**Setting the maximum atomic spin moment of FeNi (Pmmn) by adjusting the biaxial strain in the (001) plane**

I search for the biaxial strain in the (001) plane at which the maximum atomic spin moment of FeNi (Pmmn) comes to 2.53 μB, accepting a deviation of 0.01 μB. Each run is an LDA calculation in SIESTA. The geometries come from a prior relaxation with PBEsol. I can only carry out calculations at -2, -1, 0, +1 and +2 % and at no other setting.

My first calculation is at 0 %, and the result is 2.48 μB. Since the result is too low and a single run shows no direction, I add a run at +2 %. It yields 2.53 μB. That is close enough to the target of 2.53 μB, and I stop.